Among 9 crystals of space group Amm2, which one has a maximum zone-centre phonon frequency without LO shift of 1040.33 cm⁻¹, within 20.00 cm⁻¹? I find out with PET-OMat-S+D3(BJ) calculations in UPET, one crystal at a time.

The table below lists the mean nearest-neighbour distance of each candidate, taken from earlier calculations.

| candidate | mean nearest-neighbour distance (Å) |
|---|---|
| TaNb2AsO10 | 1.83 |
| AlB5P6 | 1.88 |
| Sc3Al2GaN6 | 1.97 |
| InB5P3N3 | 1.65 |
| B2PN | 1.58 |
| AlBAsN | 1.67 |
| TaNb2VO10 | 1.84 |
| GaB5P3N3 | 1.62 |
| B5SbN6 | 1.52 |

To pick candidates, I rely on what earlier results show for crystals of space group Amm2: those with a larger mean nearest-neighbour distance mostly have a lower maximum zone-centre phonon frequency without LO shift. For InB5P3N3, the first candidate, I get a maximum zone-centre phonon frequency without LO shift of 1616.67 cm⁻¹. I need a lower value, so I go to a crystal with a larger mean nearest-neighbour distance. For Sc3Al2GaN6, with 1.97 Å, I get 808.97 cm⁻¹. By a straight line through the two latest results, the target should lie at a mean nearest-neighbour distance near 1.88 Å. The remaining crystal closest to this is AlB5P6 (1.88 Å). Its result is 1026.52 cm⁻¹. This is the crystal I was after, which ends the search.